Using PBE in VASP, we calculate the longitudinal speed of sound of 12 crystals that contain cadmium one at a time until one comes to 4.6 km/s, within 0.2 km/s.

From earlier calculations, the mean nearest-neighbour distance of each candidate is already known, and the table below lists these values.

| candidate | mean nearest-neighbour distance (Å) |
|---|---|
| Zn3CdTe2SeS (Pmm2) | 2.52 |
| ZnCd3O4 (P-43m) | 2.10 |
| CdZnS2 (P-4m2) | 2.42 |
| Sr3CdF8 (Pm-3m) | 2.46 |
| CaCdAsI (Pmm2) | 2.78 |
| CdPb2Se3 (P-3m1) | 3.00 |
| CdAl2O4 (spinel) | 1.99 |
| MgCdSeS (Pmm2) | 2.53 |
| ZnCd3Te2Se2 (P3m1) | 2.69 |
| ZnCd2Te3 (I-4m2) | 2.78 |
| Cd3Se2S (I-4m2) | 2.63 |
| ZnAl4CdO8 (F-43m) | 1.96 |

Among crystals that contain cadmium, a larger mean nearest-neighbour distance has mostly gone together with a lower longitudinal speed of sound in earlier results. This helps us decide which candidate to try.

CdPb2Se3 goes first, with a longitudinal speed of sound of 3.2 km/s. That is too low, so next comes a crystal with a smaller mean nearest-neighbour distance: ZnCd3Te2Se2, whose mean nearest-neighbour distance is 2.69 Å. It gives 3.3 km/s. The value is too low. CdZnS2 has a smaller mean nearest-neighbour distance, namely 2.42 Å, so it comes next, giving 4.6 km/s. With this result inside the tolerance, the search has found its crystal after three runs.